The aim here is to find the strain along [001] under uniaxial stress at which the minimum direct gap of GeSn3O8 (Cmmm) reaches 0.94 eV, within 0.01 eV. The calculations use PBE in GPAW. Calculations were possible only at -3, -2, -1 and 0 %.

Our first run is at 0 %, and it comes out at 0.71 eV.

With the first run at an extreme setting and its value too low, every remaining setting lies on one side of it. Of these, we take −2 % next, and it gives 0.86 eV.

From the last two runs, a linear estimate gives about −3.1 %. We take the nearest available setting, −3 %, and obtain 0.94 eV.

The result is within the tolerance, so the search is complete after three runs in total.

To keep track of them, the runs are listed here in the same order in which they were done.

| strain (%) | minimum direct gap (eV) |
|---|---|
| 0 | 0.71 |
| −2 | 0.86 |
| −3 | 0.94 |